I am searching 10 crystals of space group Imm2 that contain phosphorus for a bulk modulus of 72.53 GPa, within 0.80 GPa, calculating one candidate at a time with PBEsol in the unnamed plane-wave code. Here is the formation energy of each candidate, as known from earlier work:

```
candidate,formation energy (eV/atom)
In5Sb2P3,-0.1240
In3As2P,-0.1964
In5As4P,-0.1953
In5As2P3,-0.2002
Ga3SbAsP,-0.2331
Al3As2P,-0.4814
CuSi2P3,-0.2343
Ga2In3P5,-0.2732
In5AsP4,-0.2039
Ga3As2P,-0.3425
```

Previous results for crystals of space group Imm2 that contain phosphorus link a higher formation energy with a lower bulk modulus in most cases, and I choose the next candidate with that in mind.

Starting with In5As4P, I get a bulk modulus of 57.68 GPa. To bring the value up I chose Ga2In3P5, whose formation energy of -0.2732 eV/atom is lower. Its result is 72.97 GPa. This is within tolerance, so the search ends here after two runs.